### Finding a wanted ionisation energy among films that contain aluminium

Which of 12 films that contain aluminium reaches an ionisation energy of 6.109 eV, within 0.050 eV? HSE06@PBE calculations in GPAW test one candidate at a time. All crystal structures had been relaxed with another method, r2SCAN, before these runs. From earlier calculations, the candidates have the following band gaps:

| candidate | crystal structure | film | band gap (eV) |
|---|---|---|---|
| Al5SbAs3P(010) | Cm | 8.1 Å | 1.82 |
| Al4AsP3(010) | Cm | 3.9 Å | 3.02 |
| AlInTl2Se4(100) | I-42m | 4.0 Å | 1.67 |
| InAlSb2(11-20) | R3m | 11.2 Å | 1.11 |
| Al4GaSb4As(010) | Cm | 4.3 Å | 2.06 |
| AlIn2As2P(010) | Imm2 | 6.2 Å | 1.18 |
| Al5AsP4(100) | Imm2 | 7.8 Å | 2.14 |
| AlInAs2(11-20) | R3m | 6.3 Å | 1.06 |
| AlGa2Sb3(100) | I-4m2 | 4.4 Å | 1.59 |
| AlAs(110) | zinc blende | 8.1 Å | 1.89 |
| AlGaAsP(11-20) | P3m1 | 9.8 Å | 2.05 |
| Al2B3As5(100) | C2 | 16.5 Å | 1.47 |

Earlier results for films that contain aluminium show that a larger band gap mostly goes with a higher ionisation energy, which guides the choice.

Starting with AlGaAsP(11-20), the calculated ionisation energy is 5.676 eV.

Since the result falls short of the target, the next candidate is chosen with a larger band gap. This is Al5AsP4(100), with a band gap of 2.14 eV, and its calculation yields 6.135 eV.

This crystal is the one the search was looking for.